### Screening crystals of space group P-6m2 for a given mean nearest-neighbour distance

A mean nearest-neighbour distance of 2.85 Å, within 0.04 Å, is sought among 10 crystals of space group P-6m2. Candidates are calculated one after another with PBE+D3(BJ) in VASP. The table below gives the known mean atomic mass of every candidate.

| candidate | mean atomic mass (u) |
|---|---|
| WMoP2Cl2 | 68.77 |
| NaGaTeSe | 74.82 |
| AlGa3B2N6 | 28.48 |
| ScNbTe4 | 108.04 |
| TaSbP2I2 | 103.08 |
| ScAu2AsP2 | 95.96 |
| NbPI | 83.59 |
| AlGaB2N4 | 21.79 |
| VTeSe | 85.84 |
| WSnSe2S2 | 87.44 |

Among crystals of space group P-6m2, a higher mean atomic mass mostly goes with a larger mean nearest-neighbour distance, according to earlier results. The search made use of this.

The search begins with ScAu2AsP2, which gives 2.41 Å. The value is too low. The search moves to a higher mean atomic mass. ScNbTe4, with 108.04 u, gives 2.85 Å. The crystal meets the condition. The search took two runs.